### Finding the strain along [100] under uniaxial stress that gives LaYAl2O6 (I-42m) a chosen density

Our task is to find the strain along [100] under uniaxial stress for which the density of LaYAl2O6 (I-42m) comes to 6.014 g/cm³, allowing a deviation of 0.005 g/cm³. The calculations are done with SevenNet-0+D3(BJ) in SevenNet. The available settings are -1.6, -0.8, 0, +0.8 and +1.6 %. Any answer therefore has to be one of these values.

To start, we try 0 %, which gives 5.964 g/cm³. The result so far is too low. Since stretching a crystal usually lowers its density, the next setting should lie on the side that corrects this, so we ran -0.8 %, which gave 5.987 g/cm³. From a linear estimate based on the last two runs, about -1.74 % should reach the target. The closest setting available is -1.6 %, giving 6.011 g/cm³. This meets the target within the tolerance, and the search stops here. All together, three runs were made.